### Finding the strain along [001] under uniaxial stress at which TiN (rock salt) reaches a target uniaxial stress

The question addressed here is which strain along [001] under uniaxial stress brings the uniaxial stress of TiN (rock salt) to -5.7 GPa, to within 0.6 GPa, and it is answered by a series of GFN1-xTB calculations with tblite. The setup permits computations at -2, -1, +1 and +2 %, and no further settings are included in the series.

The first run, at -1 %, gives -2.8 GPa.

As the current result is too high and more stretching needs more tensile stress, the search continues on the side this indicates, with -2 %. That run gives -5.8 GPa.

That is close enough to the target, so the search stops at this point, having taken two runs.